This section determines the pressure at which Zr2HfGeO8 (Amm2) has a density of 7.207 g/cm³, to within 0.010 g/cm³, using r2SCAN calculations in VASP 6.6.1. I could run the calculations only at the following settings: 0, 1.5, 3, 4.5 and 6 GPa.

The first run, at 0 GPa, gave 7.083 g/cm³. It is known that pressure raises the density. Because the current value was too low, this pointed to 1.5 GPa as the next setting, and the run there gave 7.145 g/cm³.

A straight line through the last two runs reaches the target at about 3.0 GPa. The nearest available setting is 3 GPa, and it gave 7.204 g/cm³. The run at 3 GPa gave 7.204 g/cm³, which meets the target of 7.207 g/cm³.